### Protocol: finding a chosen mean nearest-neighbour distance within a set of crystals of space group Cm

This experiment searches 12 crystals of space group Cm for a mean nearest-neighbour distance of 2.4481 Å, allowing 0.0100 Å either way. Each candidate is calculated separately with PBE+D3(BJ), using GPAW 26.7.0.

For every candidate, the mean atomic mass is known in advance:

<table>
<tr><th>candidate</th><th>mean atomic mass (u)</th></tr>
<tr><td>Al2Ga3As2P3</td><td>50.6</td></tr>
<tr><td>Ge2SeS3</td><td>53.4</td></tr>
<tr><td>NbWTe4</td><td>131.2</td></tr>
<tr><td>Ga5InSe6</td><td>78.1</td></tr>
<tr><td>Mo2TeS3</td><td>69.3</td></tr>
<tr><td>Ta2W2Se3S5</td><td>93.9</td></tr>
<tr><td>WMoTe2S2</td><td>99.9</td></tr>
<tr><td>Sn2SeS3</td><td>68.8</td></tr>
<tr><td>Zr2Se3S</td><td>75.2</td></tr>
<tr><td>Si2SeS3</td><td>38.6</td></tr>
<tr><td>SrZrC2I2</td><td>76.1</td></tr>
<tr><td>Nb3MoS8</td><td>52.6</td></tr>
</table>

A guide for the search comes from earlier results for crystals of space group Cm. Within this group, a higher mean atomic mass mostly goes with a larger mean nearest-neighbour distance.

1. Candidate 1 is Ga5InSe6, giving 2.4860 Å.
2. Since the value is too high, the next crystal should have a lower mean atomic mass. The choice is Mo2TeS3, at 69.3 u, and it yields 2.4500 Å.

With this the search is complete. This crystal meets the target of 2.4481 Å within the tolerance.